A search was undertaken among 10 crystals that contain lanthanum for a density of states near the Fermi level of 0.52 states/eV per atom, within 0.05 states/eV per atom. Candidates are treated individually, with LDA in Quantum ESPRESSO 7.5. The volume per atom of each candidate is known from earlier calculations and is listed below.

| candidate | structure | volume per atom (Å³) |
|---|---|---|
| LaFeAsO | P4/nmm | 16.318 |
| LaSc3B | Pm-3m | 21.316 |
| LaAlSe3 | cubic perovskite | 22.659 |
| La2MnFeO6 | Fm-3m | 10.793 |
| LaS | rock salt | 23.997 |
| LaIr2 | cubic Laves | 18.240 |
| LaTl | CsCl type | 29.093 |
| LiLa | CsCl type | 26.260 |
| LaIn | CsCl type | 28.611 |
| LaAl3Au | I4mm | 19.943 |

For crystals that contain lanthanum, a larger volume per atom has mostly been accompanied by a higher density of states near the Fermi level in earlier results. This relation is used to direct the search. The first candidate is LaFeAsO, whose density of states near the Fermi level comes out as 0.46 states/eV per atom. Because the result is too low, a candidate with a larger volume per atom followed, namely LaIr2 with 18.240 Å³. The calculated value is 0.53 states/eV per atom. The result matches the target of 0.52 states/eV per atom, so this is the crystal that was looked for.